For Cs2Ge2Br3Cl3 (Cm), the pressure was sought at which the lattice parameter a equalled 7.56 Å to within 0.01 Å. The runs used PBEsol in VASP. Runs were possible only at the following settings: 0, 0.5, 1 and 2 GPa.

The search began at 0.5 GPa, which gave 7.59 Å. The run left the value too high. As pressure usually shortens the lattice parameters, the setting was moved to 1 GPa, and the result was 7.54 Å. The search ended without a setting that met the tolerance. The target of 7.56 Å lay between the results for the neighbouring settings 0.5 GPa and 1 GPa, but neither was close enough. The closer of the two was 1 GPa, with 7.54 Å. A straight line between the two results reached the target at about 0.80 GPa.